Searching crystals of space group Cm that contain nitrogen for a given band gap

This part of the data set asks which of 10 crystals of space group Cm that contain nitrogen has a band gap of 0.5 eV, within 0.1 eV. The band gap is calculated for one candidate at a time with r2SCAN in VASP. All crystal structures in this set come from an earlier relaxation with PBE.

The search uses the mean atomic mass of each candidate, already known and given in this table.

\begin{tabular}{lr}
\hline
candidate & mean atomic mass (u) \\
\hline
AlGa5SbN5 & 47 \\
Ga2InN3 & 49 \\
ZrTi2V2N5 & 36 \\
Y2GaBN4 & 39 \\
Zr3Ti3WN7 & 50 \\
Zr3Ti3CrN7 & 41 \\
Zr3Ti3MoN7 & 44 \\
NaLiSi2Ge2N6 & 26 \\
Sc2AlGa3N6 & 34 \\
Al3Ga4InN8 & 37 \\
\hline
\end{tabular}

Within crystals of space group Cm that contain nitrogen, previous results show an opposite trend between the two properties: as the mean atomic mass increases, the band gap mostly decreases. The next candidate is chosen with this in mind.

First, ZrTi2V2N5 is calculated. Its band gap is 0.0 eV. The last result is too low, so a crystal with a lower mean atomic mass is next: NaLiSi2Ge2N6, whose mean atomic mass is 26 u. It gives 3.8 eV. Drawing a straight line through the last two points gives a mean atomic mass of roughly 35 u for the target, and the nearest remaining candidate, Sc2AlGa3N6 (34 u), yields 2.4 eV. The search ends here without a match. Judging by the results so far and by the rule that guided the search, the wanted crystal should have a mean atomic mass between 34 u and 36 u, but none of the untried candidates lies in that range. The closest result was that of ZrTi2V2N5, at 0.0 eV.